The search covers 12 crystals that contain gold. The goal is an elastic constant C12 of 101 GPa, within 4 GPa. Each candidate is calculated in turn with PBEsol in the unnamed code. Earlier calculations provide the volume per atom of every candidate. The table shows them.

| candidate | volume per atom (Å³) |
|---|---|
| SrGa2Au3 (P6/mmm) | 20.2 |
| InAuPd2 (P4/mmm) | 16.2 |
| InAuTe2 (R3m) | 32.7 |
| MgAu (CsCl type) | 17.3 |
| LiCdAuSn (F-43m) | 18.8 |
| Ga2Au (CdI2 type) | 17.3 |
| Ta8Au (I4/mmm) | 17.5 |
| Au3Pd (Cu3Au type) | 16.3 |
| Ag2Au (antifluorite) | 20.3 |
| InCuAu2 (I4/mmm) | 16.6 |
| In2AuP3 (P3m1) | 23.6 |
| InAgAuPd (P3m1) | 20.0 |

The candidates are crystals that contain gold. In earlier results for such crystals, a larger volume per atom mostly went with a lower elastic constant C12. This rule guides the search.

The first candidate is InCuAu2. Its elastic constant C12 comes out at 121 GPa.

The result lies above the target. Next is InAgAuPd, with a larger volume per atom of 20.0 Å³. It gives 108 GPa.

Joining the last two results with a straight line gives a target volume per atom of about 21.8 Å³. Next is Ag2Au, the closest left at 20.3 Å³. It gives 99 GPa.

This crystal is the one sought. No further candidates need checking.